Runs with vdW-DF-C09 in SIESTA are used to find the biaxial strain in the (0001) plane at which B6P (R-3m) reaches a band gap of 2.488 eV. A deviation of up to 0.010 eV is accepted. A prior relaxation with PBEsol provided the structures for these calculations. Calculations are available only at -1.2, 0, +1.2 and +2.4 %.

At +2.4 %, the first run gives 2.364 eV. A value that is too low came from the first run. That run used a setting at the end of the range. The remaining candidates all lie on one side. 0 % comes next. The result is 2.452 eV. A linear estimate gives about -1.0 %. The run is made at -1.2 %, as close as the settings allow. The result is 2.515 eV. No setting meets the tolerance. The target of 2.488 eV falls between the results for -1.2 % and 0 %. These two settings are neighbours. -1.2 % comes closest, at 2.515 eV. Linear interpolation puts the target at about -0.7 %.